To find which of 11 crystals of space group R32 reaches a band gap of 1.37 eV (within 0.20 eV), I ran LAK in VASP on one candidate after another. I took the crystal structures from an earlier relaxation with PBEsol and did not relax them again.

These are the candidates and their mean atomic mass, which I already had.

| candidate | mean atomic mass (u) |
|---|---|
| CaSc2ZrO6 | 31.72 |
| Au10SbAs | 180.53 |
| Al3GaO6 | 24.67 |
| Zr3Hf3C2N2 | 86.12 |
| ScGaO3 | 32.54 |
| Zr3Ta2Al | 110.43 |
| BaAl2RuO6 | 38.84 |
| SrZrAl2O6 | 32.88 |
| SrSc2HfO6 | 45.20 |
| CdSnO3 | 55.82 |
| BaAl2SnO6 | 40.60 |

For crystals of space group R32, earlier results show that those with a higher mean atomic mass mostly have a smaller band gap, so I used that to guide the choice.

The first run, on ScGaO3, gives 4.89 eV. This is too high, so a crystal with a higher mean atomic mass is next: Zr3Hf3C2N2, with 86.12 u. It gives 0.00 eV. A straight line through the last two results puts the target at a mean atomic mass of about 71.11 u. Of the candidates left, CdSnO3 comes nearest with 55.82 u, and it gives 1.34 eV. This crystal is the one I was searching for.